## A screen of crystals of four elements for a target maximum zone-centre phonon frequency without LO shift

Candidates are calculated one after another until one has a maximum zone-centre phonon frequency without LO shift of 956 cm⁻¹, within 20 cm⁻¹. The pool holds 10 crystals of four elements. The method is PBEsol in the unnamed code. Earlier calculations give the mean nearest-neighbour distance of each candidate. The table lists these values.

| candidate | structure | mean nearest-neighbour distance (Å) |
|---|---|---|
| HfTa2CrW2 | C2/m | 2.70 |
| Ga2SbAsN2 | P3m1 | 2.14 |
| K2ZnHgAs2 | P-6m2 | 2.87 |
| GeBi2Te2Se2 | R-3m | 2.92 |
| CaInAsO | P6_3mc | 2.29 |
| Ag2AsO3F | C2/c | 1.88 |
| In2CuAgTe4 | I-4 | 2.64 |
| TiSnPb2O6 | Amm2 | 2.04 |
| B3AsPN | P3m1 | 1.80 |
| Cu2HgSnS4 | I-42m | 2.33 |

Earlier results for crystals of four elements show a trend. Those with a larger mean nearest-neighbour distance mostly have a lower maximum zone-centre phonon frequency without LO shift. This guides the choice of candidate. The search starts with HfTa2CrW2. The result is 354 cm⁻¹. The target is higher. Hence Ag2AsO3F is tried, whose mean nearest-neighbour distance is smaller at 1.88 Å. Its value is 788 cm⁻¹. A result that is too low calls for a smaller mean nearest-neighbour distance. The candidate B3AsPN has 1.80 Å. It yields 955 cm⁻¹. This crystal meets the target of 956 cm⁻¹. The search ends here.